# Finding the biaxial strain in the (010) plane that gives Ti3NbCo12 (Cmmm) the wanted mean nearest-neighbour distance

Here we search for the biaxial strain in the (010) plane at which the mean nearest-neighbour distance of Ti3NbCo12 (Cmmm) equals 2.521 Å to within 0.002 Å, using PET-OMat-S in UPET. The workflow supports runs at -2.25, -1.5, -0.75 and 0 % and at no other settings.

The first run, at -1.5 %, gives 2.493 Å. So far the result is too low. We know that stretching a crystal usually moves its atoms apart, and that points the search toward -0.75 %. The run with -0.75 % gave 2.509 Å.

A straight line through the last two runs reaches the target at about -0.19 %. The nearest available setting is 0 %, which gives 2.520 Å. That falls within the tolerance, which finishes the search after three runs.